In this section I look among 14 films that contain fluorine for one whose ionisation energy is 6.5 eV, to within 0.1 eV. Each candidate was calculated in turn with PBEsol, using Quantum ESPRESSO.

The following table summarises the band gap of each candidate, taken from calculations carried out earlier.

```
candidate,crystal structure,film,band gap (eV)
CsRbSnF6(11-20),P3m1,9.3 Å,5.07
K2GeF6(10-10),P-3m1,9.7 Å,6.02
SrF2(110),fluorite,4.1 Å,5.92
AgHF2(11-20),R-3m,5.6 Å,2.01
Cs2SiF6(110),Fm-3m,6.3 Å,6.52
BaCaF4(11-20),R-3m,8.3 Å,5.62
CsHF2(100),I4/mcm,15.3 Å,6.40
Mg3BrF5(110),–,"10 Å, Br at the surface",1.12
RbNaF2(110),P4/mmm,7.9 Å,4.53
Al4N3F3(100),C2,16.2 Å,1.68
SrPbF4(110),–,"8 Å, Pb at the surface",4.39
CsF(110),rock salt,6.3 Å,4.10
KCaCO3F(11-20),P-6m2,7.6 Å,3.98
SrZnNF(100),P4/nmm,3.7 Å,0.96
```

To choose among the candidates, I rely on a trend seen in earlier results for films that contain fluorine: where the band gap is larger, the ionisation energy is mostly higher as well.

The first candidate is RbNaF2(110), with an ionisation energy of 5.6 eV. The result is below the target. Moving to a larger band gap, I took SrF2(110), at 5.92 eV, which gives 7.1 eV. From the last two results, a linear estimate gives a band gap of about 5.36 eV for the target. The candidate left with the closest band gap is BaCaF4(11-20) (5.62 eV), and it gives 6.5 eV. That matches the target of 6.5 eV, and the search among the crystals is complete.